Tuning the lattice parameter a of BiSb3Te5Se (Cm) through the share of Sb replaced by As

For BiSb3Te5Se (Cm), we look for the share of Sb replaced by As that brings the lattice parameter a to 20.877 Å, allowing a deviation of 0.020 Å, and we do so by running PET-MAD-S 1.6+D3(BJ) calculations in UPET. In answering this, we are restricted to the settings at which a run can be made, namely 0, 33.3, 66.7 and 100 %.

We begin at 33.3 %, where the calculation yields 20.650 Å. Since the result is too low and one point does not reveal the direction, we try 66.7 % next and obtain 20.581 Å. Having gone the wrong way with the last step, we now run at 0 %, on the other side, and obtain 20.886 Å. The result therefore lies close enough to the target of 20.877 Å, and we stop after three runs.